**Search for the share of O replaced by S that gives CaTiO3 (I4/mcm) the wanted density**

At which share of O replaced by S does the density of CaTiO3 (I4/mcm) reach 3.50 g/cm³, within 0.03 g/cm³? This was determined with PBEsol calculations in the unnamed code. Runs are restricted to 0, 16.7, 50, 83.3 and 100 %.

Starting at 0 %, the calculation yields 4.08 g/cm³. At the outermost setting the value already exceeded the target, which leaves settings on one side only. Of these, 16.7 % is run next, with a result of 3.48 g/cm³. This lies within the tolerance, so the search ends here. Exactly 3.50 g/cm³ would correspond to about 16.1 %, as interpolation between the runs shows.